Here the question is which of 11 crystals of space group P-6m2 gives a volume per atom of 12.6 Å³. A deviation of 0.6 Å³ is allowed. The volume per atom is calculated candidate by candidate, using MACE-MPA-0 in MACE. The mean atomic mass is already available for all candidates. The table gives it.

```
candidate	mean atomic mass (u)
HfCo6Si3Ge3	64.17
GdGaGe	99.87
Ga2CO	41.86
TaVBe2B2	45.26
BaSrHf2S6	77.43
K3Ag3Bi2	107.36
TaNb6N7	59.75
V3Fe3Sn2	69.72
Ti3Mn3Sn2	68.23
HfNb3N4	64.15
BaLiP	58.41
```

The choice is guided by earlier results. In crystals of space group P-6m2, the mean atomic mass and the volume per atom mostly rise together. A higher mean atomic mass points to a larger volume per atom.

Start with BaSrHf2S6. The calculation gives 25.6 Å³.

The result is above the target. A crystal with a lower mean atomic mass is needed. Ga2CO has a mean atomic mass of 41.86 u, and it gives 12.3 Å³.

The value lies within the tolerance. The crystal we wanted has been found.